This search seeks the share of Sb replaced by As for which Al5InSb6 (Pm) has a volume per atom of 28.941 Å³, with a tolerance of 0.300 Å³. Each run is a PBEsol calculation performed in VASP. Within this study, a crystal can be evaluated at 0, 16.7, 66.7, 83.3 and 100 % only.

The first run, at 83.3 %, gives 24.729 Å³. The value is too low. Since one run alone does not indicate the direction, a further calculation is performed at 100 %. It yields 23.711 Å³. A linear estimate from the last two runs places the target near 14 %. The closest setting available is 16.7 %, which yields 29.056 Å³. This value satisfies the tolerance, and the search therefore ends.